Among 12 arsenic-doped crystals, a crystal with a substitution energy of 0.406 eV, within 0.100 eV, is sought. Each candidate is calculated in turn with PBEsol using VASP.

For each candidate, the change in volume per atom from previous calculations is given in the table below.

```
candidate	crystal structure	defect	change in volume (%)
Si5Ge	P2/m	As-doped, cell of 24 atoms	-0.3
ZrHfSi2	Amm2	As-doped, cell of 24 atoms	0.5
Hf2SN2	P6_3/mmc	As-doped, cell of 30 atoms	1.0
Si2N2O	Cmc2_1	As-doped, cell of 30 atoms	2.5
Co3NiSi8	Pm-3m	As-doped, cell of 24 atoms	1.1
Si5Sn	P3m1	As-doped, cell of 24 atoms	-2.5
AuSb2	Pa-3	As-doped, cell of 24 atoms	-1.2
CaY2Te2Se2	P2/m	As-doped, cell of 28 atoms	0.3
Si7Sn	I-42m	As-doped, cell of 32 atoms	-1.6
Ta6SiGe	Pm-3	As-doped, cell of 32 atoms	0.2
Cu3SbS4	I-42m	As-doped, cell of 32 atoms	-1.3
CaSi2	R-3m	As-doped, cell of 48 atoms	-0.1
```

Earlier results for arsenic-doped crystals show that a larger change in volume per atom mostly comes with a higher substitution energy. This trend guides the choice of candidates.

Candidate 1 is As-doped Cu3SbS4, and the result is 0.212 eV. With the result too low, the search turns to a larger change in volume per atom. As-doped AuSb2, with -1.2 %, gives 0.215 eV. Since the value falls short of the target, a crystal with a larger change in volume per atom is chosen next. This is As-doped Si5Ge, at -0.3 %, which gives 0.363 eV. The search ends here, since this crystal meets the target within the tolerance.